Finding the share of Mn replaced by Ti at which Ca2Mn3O8 (C2/m) reaches a target density

For Ca2Mn3O8 (C2/m), the aim is to find the share of Mn replaced by Ti at which the density comes to 3.70 g/cm³, within 0.03 g/cm³, using PET-OMat-S+D3(BJ) calculations in UPET 0.3.1. Within this work, runs are possible at 0, 33.3, 66.7 and 100 % and at no other settings.

The first run, at 66.7 %, gives 3.78 g/cm³. Since the value is too high and one run alone cannot show the direction, a second run follows at 0 %, giving 4.04 g/cm³. Drawing a straight line through the last two results puts the target at about 87 %, so the next run is at 100 %, the nearest setting available. It gives 3.64 g/cm³. No setting reaches the target. The neighbouring settings 66.7 % and 100 % give results on either side of 3.70 g/cm³, but neither lies within the tolerance. The closer of the two is 100 %, with 3.64 g/cm³. A straight line between the two results reaches the target at about 86 %.

For reference, every run discussed in this section is collected in the following table in chronological order.

```
share replaced (%),density (g/cm³)
66.7,3.78
0,4.04
100,3.64
```